The task is to pick, from 10 crystals that contain gallium, one with a maximum zone-centre phonon frequency without LO shift of 614.38 cm⁻¹, allowing 20.00 cm⁻¹ either way. The maximum zone-centre phonon frequency without LO shift of each candidate is calculated with PBEsol in VASP 6.6.1, one at a time. We begin with what earlier calculations tell us: the volume per atom of every candidate, shown in the table below.

```
candidate   structure  volume per atom (Å³)
Y2ScGaN4         P4mm                12.592
AlGa3Sb4        P-43m                28.731
Ga3In2Sb5       I-4m2                30.941
Sc3Zn2GaO8       R-3m                11.462
Al3GaSb4         Amm2                29.162
Ga3AlN4         I-42m                11.137
Al2GaAsN2       I-4m2                14.126
AlGa2AsP2        Imm2                21.014
Ga4C3            R-3m                12.252
Y3GaN4          P-4m2                16.037
```

Our choice was guided by earlier results for crystals that contain gallium, which show that those with a larger volume per atom mostly have a lower maximum zone-centre phonon frequency without LO shift.

1. We start with Sc3Zn2GaO8. Its maximum zone-centre phonon frequency without LO shift is 637.73 cm⁻¹.
2. The result is above the target. Following the rule of thumb, we turn to a larger volume per atom and try Y2ScGaN4 (12.592 Å³), which gives 730.91 cm⁻¹.
3. Against the rule of thumb, Y2ScGaN4 takes us further from the target. The volume per atom is clearly not the whole story, but the search goes on. We need to bring the value down, so the next crystal should have a larger volume per atom. We pick Y3GaN4 (16.037 Å³) and get 601.63 cm⁻¹.

This is the crystal we were looking for, so the search ends here after three runs.